Here is the search for a maximum zone-centre phonon frequency without LO shift of 494 cm⁻¹, within 30 cm⁻¹, among 11 crystals of space group Pmm2. The maximum zone-centre phonon frequency without LO shift was calculated for one candidate at a time, with PET-OMat-S in UPET 0.3.1. From earlier calculations, the mean nearest-neighbour distance of each candidate is as follows:

| candidate | mean nearest-neighbour distance (Å) |
|---|---|
| IrMoSiGe | 2.6124 |
| GaBSbAs | 2.3062 |
| Hf3W5N8 | 2.1792 |
| TiV2WN4 | 2.1063 |
| Fe3Ni4Pd2Pt3 | 2.5743 |
| Si7Ge | 2.3716 |
| Y2ScBN4 | 1.9426 |
| Nb4Zn3Al6Si3 | 2.6497 |
| NbVCN | 2.1597 |
| FeCo2Ni | 2.4637 |
| HfW2SiO10 | 1.8389 |

Among crystals of space group Pmm2, a larger mean nearest-neighbour distance usually goes with a lower maximum zone-centre phonon frequency without LO shift, at least in earlier results. That steered which candidates I picked. For Hf3W5N8, the first candidate, the maximum zone-centre phonon frequency without LO shift came out as 643 cm⁻¹. That is too high, so the next candidate had a larger mean nearest-neighbour distance: Si7Ge, at 2.3716 Å. It gave 498 cm⁻¹. So this is the crystal in question, and the search ended after two runs.